We seek the share of Te replaced by Se at which AlAgSiTe4 (I-4) has a formation energy of -0.37 eV/atom, within 0.02 eV/atom. The answer comes from r2SCAN calculations in the unnamed plane-wave code. The calculations can be done at 0, 25, 50, 75 and 100 % only.

At 100 %, the first run yields -0.64 eV/atom.

The search started from an extreme setting. That run gave a value that was too low. All remaining settings therefore lie on one side. The next choice was 75 %, which gave -0.54 eV/atom.

The last two runs define a straight line. It meets the target near 32 %. The nearest setting we can use is 25 %, which gives -0.37 eV/atom.

The result lies within the tolerance. No further runs are needed.